This search covers 11 crystals that contain aluminium. The target is a volume per atom of 32.0 Å³, within 0.8 Å³, and each candidate gets its own PBE run in VASP 6.6.1.

The mean atomic mass of each candidate is already known:

| candidate | structure | mean atomic mass (u) |
|---|---|---|
| AlB2N3 | Cmcm | 15.1 |
| SrAlO | P6_3/mmc | 43.5 |
| Al3InSb4 | P1 | 85.4 |
| Al2H | I4/mcm | 18.3 |
| Al3BP4 | I-42m | 27.0 |
| Al6SiSe3 | Pm-3m | 42.7 |
| AlSn4 | Pm-3m | 100.4 |
| Al3InSb4 | P-4m2 | 85.4 |
| Al4Sn3 | Pm-3m | 66.3 |
| TaAl5B | P-3m1 | 46.7 |
| Al3Ga2As5 | P1 | 59.5 |

Earlier results for crystals that contain aluminium show that a higher mean atomic mass mostly goes with a larger volume per atom. This guides the choice.

We calculate Al3BP4 first and get 18.3 Å³. Below target. Al3InSb4 (P-4m2) has a higher mean atomic mass, 85.4 u, and gives 31.7 Å³. That matches 32.0 Å³. The search ends after two runs.